## Determination of the biaxial strain in the (001) plane that gives Ti3CN2 (Immm) the required mean nearest-neighbour distance

At which biaxial strain in the (001) plane does Ti3CN2 (Immm) attain a mean nearest-neighbour distance of 2.106 Å, within a tolerance of 0.002 Å? Calculations with PET-OMAD-S in UPET 0.3.1 are used to answer this. Calculations are available only at the following settings: -2.4, -1.6, -0.8 and 0 %.

The first run, at −2.4 %, gives 2.062 Å.

With the value too low, the relation that stretching a crystal usually moves its atoms apart determines the side on which to continue. The run at −0.8 % returns 2.095 Å.

The straight line through the two latest results crosses the target at about −0.27 %. Accordingly, the next run is made at 0 %, the closest available setting. It gives 2.105 Å.

As this lies within the tolerance, the search terminates here.

All runs discussed in this section are collected in the following table, ordered as they were made.

| strain (%) | mean nearest-neighbour distance (Å) |
|---|---|
| −2.4 | 2.062 |
| −0.8 | 2.095 |
| 0 | 2.105 |